# Selecting from crystals that contain copper by shear modulus

Among 12 crystals that contain copper, one with a shear modulus of 39.9 GPa, within 2.0 GPa, is sought. Candidates are calculated one at a time with PET-OMat-S in UPET 0.3.1. Earlier calculations give the volume per atom of each candidate, as listed in the table below.

```
candidate         volume per atom (Å³)
CoCu2Pt (P4mm)                    12.7
Co7Cu (P4/mmm)                    11.0
AlCoCuIr (F-43m)                  12.7
Cu3N (ReO3 type)                  13.8
CoCuPdSn (Pmm2)                   14.7
TaAlCu2 (P4/mmm)                  14.0
CeYZn2Cu2P4 (Pc)                  18.2
Cu8Pt (I4/mmm)                    12.3
LaNi2Cu3 (Cmmm)                   15.0
Fe6CuSn4 (R-3m)                   15.8
LiCu2H6 (P321)                     7.1
MnCuTe2 (P4/mmm)                  22.1
```

Among crystals that contain copper, a larger volume per atom has mostly come with a lower shear modulus in earlier results, which guides the selection.

First, AlCoCuIr is calculated, giving 65.5 GPa. Too high. Moving to a larger volume per atom, the next candidate is CeYZn2Cu2P4 (18.2 Å³), which gives 39.1 GPa. With this value inside the tolerance, the search is complete after two runs.